This section looks for the pressure at which the density of SiGeO4 (C2/m) is 5.188 g/cm³, within 0.005 g/cm³. All runs use rigid-ion Morse in LAMMPS 22 Jul 2025. Calculations can be carried out only at the following settings: 0, 1.5, 3 and 6 GPa.

Starting at 1.5 GPa, the result is 5.160 g/cm³. Because pressure raises the density, a value that is too low indicates which side to search next. The choice is 6 GPa, giving 5.236 g/cm³.

A straight line through the last two runs reaches the target at about 3.2 GPa. The nearest available setting is 3 GPa, which gives 5.186 g/cm³. That result lies within the tolerance, so the search stops here after three runs.